This section determines the pressure that gives MoTeSe (P6_3mc) an effective hole mass of 0.928 mₑ, within 0.010 mₑ, from LDA calculations in Quantum ESPRESSO 7.5. Before computing these values, we optimize the structures with rev-vdW-DF2. The available settings are limited to 0, 2, 4 and 8 GPa.

We start at 0 GPa and obtain 1.151 mₑ. The result at the extreme setting exceeds the target, which leaves settings on a single side. Of these, 2 GPa is the next to run, and it returns 1.056 mₑ. The last two runs define a straight line that meets the target at about 4.7 GPa. We therefore calculate at 4 GPa, the nearest option, which gives 0.996 mₑ. From a straight line through the two most recent runs, the target lies at roughly 6.3 GPa. At 8 GPa, the closest available setting, we find 0.928 mₑ. The search therefore ends after four runs, since the result falls within the tolerance.